The aim was to find the pressure at which the band gap of LuTaO4 (P-4m2) reached 1.96 eV, within 0.01 eV. Each run was a PBEsol calculation in GPAW. No runs were possible at settings other than 0, 5, 10 and 15 GPa.

The first run, at 15 GPa, gave 1.85 eV. Because the first run had already used an extreme setting and its value was too low, the search could only move in one direction. The next run used 5 GPa, which gave 1.96 eV. This met the target within the tolerance. In all, two runs were made.